The task is to find the pressure at which the lattice parameter a of Si4PbC7 (P-6) reaches 5.3236 Å, within 0.0009 Å. PBE+D3(BJ) calculations in VASP 6.6.1 provide the answer. The setup permits calculations at 0, 1, 2 and 3 GPa and at no other settings.

Starting at 1 GPa, the result is 5.3296 Å. The current result is too high, and pressure usually shortens the lattice parameters. The search therefore tries 2 GPa next and obtains 5.3236 Å. This is close enough to 5.3236 Å to meet the tolerance, so no further runs follow.